We look for the biaxial strain in the (001) plane that brings the band gap of Ti3SiO8 (P2/m) to 2.14 eV, with a tolerance of 0.01 eV. The calculations use LAK as implemented in VASP. All calculations start from structures that had already been relaxed with PBEsol. Runs can be carried out at -3.6, -2.4, -1.2 and 0 % but not in between or beyond these settings.

Our first run is at 0 % and gives 2.10 eV. Next came -1.2 %, which gave 2.14 eV. It was chosen because the first run, made at the outermost setting, had produced a value that was too low, leaving only the settings on one side. The result falls within the tolerance, which completes the search in two runs.